Searching crystals that contain tantalum for a given mean nearest-neighbour distance

Take 12 crystals that contain tantalum. We're looking for a mean nearest-neighbour distance of 2.704 Å, to within 0.020 Å. We compute one candidate at a time, with PBEsol in GPAW 26.7.0.

For each candidate we already know the mean atomic mass. Here it is:

```
candidate           mean atomic mass (u)
Ta2Mo (P-3m1)                     152.62
TaBiTe4 (Pmn2_1)                  150.05
TaCo2 (P6_3/mmc)                   99.61
TaNb3P4 (Cc)                       72.95
TaMo3N4 (P2/m)                     65.60
TaNb3Mo2 (P-3m1)                  108.59
Ba2TaAsO6 (P4/mmm)                 62.65
LuTaO4 (C2/c)                      69.99
TaRhRu2 (P4/mmm)                  121.50
TaW2Mo3 (Pm)                      139.41
Ta2VW3C6 (Cm)                      86.37
Ta3NbC2 (C2/m)                    109.96
```

For crystals that contain tantalum, a higher mean atomic mass mostly goes with a larger mean nearest-neighbour distance. That is what earlier results show. So it guides our choice. For LuTaO4, the mean nearest-neighbour distance is 1.959 Å. That's our starting point. Below target. Next is TaBiTe4, whose mean atomic mass is higher, at 150.05 u. We get 2.811 Å. Linear estimate: a mean atomic mass of about 140.00 u. Closest remaining: TaW2Mo3, at 139.41 u. Value: 2.705 Å. That is close enough to 2.704 Å. We are done after three runs.